This page records a search for the biaxial strain in the (010) plane that brings the mean nearest-neighbour distance of I2O5 (P2_1/c) to 1.8372 Å (tolerance 0.0004 Å), using PBEsol as implemented in the unnamed code. The available settings are limited to -3, -1.5, 0, +1.5 and +3 %.

At −1.5 %, the initial calculation yields 1.8395 Å. The result lies too high, and one run alone does not indicate the direction of change. A second calculation at +1.5 % yields 1.8352 Å.

A straight line through the last two runs reaches the target at about +0.1 %. The nearest available setting, 0 %, gives 1.8373 Å. As this lies within the tolerance around the target value, 1.8372 Å, the search stops here after three runs.